The question is which of 9 phosphorus-doped crystals has a maximum gap near the Fermi level of 1.69 eV, within 0.04 eV. The maximum gap near the Fermi level is calculated for one candidate at a time with LDA in CP2K 2026.2. Values of distance to the site's neighbours known from earlier calculations are listed below for each candidate:

| candidate | crystal structure | defect | mean distance to neighbours (Å) |
|---|---|---|---|
| Sb4Te3Se3 | – | P-doped, sheet, cell of 20 atoms | 2.61 |
| Zn6TeSe3S2 | Pm | P-doped, cell of 24 atoms | 2.28 |
| Sb2TeSeS | R3m | P-doped, −1.5% biaxial strain in the (0001) plane, cell of 35 atoms | 2.80 |
| GeSb2Te2Se2 | R3m | P-doped, cell of 28 atoms | 2.86 |
| GeO2 | P4_2/mnm | P-doped, cell of 48 atoms | 1.75 |
| Mo2Se3S | P3m1 | P-doped, cell of 24 atoms | 2.40 |
| Sn2SeO3 | R-3m | P-doped, cell of 24 atoms | 2.52 |
| Ge2Bi2Te5 | P-3m1 | P-doped, cell of 36 atoms | 2.82 |
| Al2InAs3 | C222 | P-doped, cell of 24 atoms | 2.42 |

Previous results on phosphorus-doped crystals were used as a guide. For these, a larger distance to the site's neighbours has mostly been accompanied by a smaller maximum gap near the Fermi level.

1. The first candidate is P-doped Sn2SeO3, for which a maximum gap near the Fermi level of 0.95 eV is obtained.
2. The value is too low. A candidate with a smaller distance to the site's neighbours, P-doped GeO2 at 1.75 Å, was calculated next and yields 1.71 eV.

The search therefore stops here, since this is the crystal that was sought.